The question is which of 13 crystals that contain tin has a mean nearest-neighbour distance of 2.59 Å, within 0.03 Å. The mean nearest-neighbour distance is calculated with LAK in VASP 6.6.1, one candidate at a time.

The following table gives each candidate with its mean atomic mass, known beforehand.

```
candidate    structure  mean atomic mass (u)
GeSnO3            Amm2                  47.9
Ni3Sn            Fm-3m                  73.7
Si2SnC            Fmm2                  46.7
HfSnS4            Imma                  70.9
CsRbSn2Br6      P4/mmm                  93.5
Zr2Ge2SnC        I-4m2                  76.4
Si7Sn            P-4m2                  39.4
Ba3Ti2SnO9        Cmmm                  51.4
RbKSn8P6O24         R3                  41.1
Sn2O3           P2_1/c                  57.1
InNiAu2Sn         P3m1                 137.2
SnO2            P3_221                  50.2
HfSnO3             R3m                  69.0
```

Among crystals that contain tin, a higher mean atomic mass mostly goes with a larger mean nearest-neighbour distance. Earlier results show this. The search uses it as a guide.

1. First, Si2SnC is tried. Its mean nearest-neighbour distance is 2.01 Å.
2. The result falls short. The search moves to a higher mean atomic mass. The candidate is CsRbSn2Br6, at 93.5 u. The result is 3.17 Å.
3. A straight line through the last two results puts the target at a mean atomic mass of about 70.1 u. Among those left, HfSnS4 comes nearest, at 70.9 u. It gives 2.56 Å.

This crystal matches the target of 2.59 Å. The search is complete after three runs.